At which pressure does the lattice parameter a of Ba2HfTiO6 (P4mm) come to 5.706 Å, within 0.009 Å? Calculations with MACE-MPA-0 in MACE 0.3.16 are used to answer this. Calculations are available only at the following settings: 0, 5, 10 and 20 GPa.

The first run, at 5 GPa, gives 5.746 Å.
Because pressure usually shortens the lattice parameters, a value that is too high points the search towards 10 GPa, where the result is 5.700 Å.
The result agrees with the target of 5.706 Å within the tolerance, so the search stops here.